Which pressure brings the lattice parameter c of Sr2HfSnO6 (P4/mmm) to 8.1288 Å, within 0.0040 Å? PBE calculations in CP2K 2026.2 are made at several settings to find out. The available settings are limited to 0, 1.5, 3 and 4.5 GPa.

The run at 1.5 GPa comes first and gives 8.1783 Å. It is known that pressure usually shortens the lattice parameters. The value so far being too high, 4.5 GPa was chosen next and gave 8.1278 Å.

The target of 8.1288 Å is met within the tolerance, and the search is complete. Interpolation between the results gives about 4.44 GPa for exactly 8.1288 Å.